## Locating the target product of resistivity and mean free path in a screen of crystals that contain palladium

Goal: find which of 17 crystals that contain palladium has a product of resistivity and mean free path of 9.232 ×10⁻¹⁶ Ω m², within 0.300 ×10⁻¹⁶ Ω m². Candidates are calculated one at a time with PBEsol in VASP.

Known Fermi velocity of the candidates, from earlier calculations:

```
candidate        mean Fermi velocity (×10⁵ m/s)
FeCoPd2 (P2/m)                              3.2
CoNiPd (P3m1)                               3.0
Ag3Pd (I4/mmm)                              9.9
PdPt2 (I4/mmm)                              3.4
CoNi2Pd (P-6m2)                             2.7
TaPd2 (Immm)                                5.2
PdRh (P4/mmm)                               3.6
Cu3Pd (I4/mmm)                              7.8
Au3Pd (I4/mmm)                              9.1
MnCoPdPt (P4mm)                             3.1
CuPdSnSb (P3m1)                             9.1
Fe3Pd (Cmmm)                                2.5
Ni3Pd (P4/mmm)                              2.4
CuPdSn2 (P-3m1)                            10.1
CuAgPdBi (P3m1)                             7.6
GaAuPdSb (P3m1)                             8.5
Fe2PdPt (Cmmm)                              4.4
```

The choice is guided by earlier results for crystals that contain palladium: there, a higher Fermi velocity mostly means a larger product of resistivity and mean free path.

The first candidate is CuAgPdBi, with a product of resistivity and mean free path of 10.936 ×10⁻¹⁶ Ω m². Since the value is too high, we pick Fe2PdPt, whose Fermi velocity is lower at 4.4 ×10⁵ m/s. The result is 8.192 ×10⁻¹⁶ Ω m². Linear estimate from the last two results: Fermi velocity about 5.6 ×10⁵ m/s. Nearest remaining: TaPd2, with 5.2 ×10⁵ m/s, giving 9.171 ×10⁻¹⁶ Ω m². This is the crystal that was looked for, and the search ends.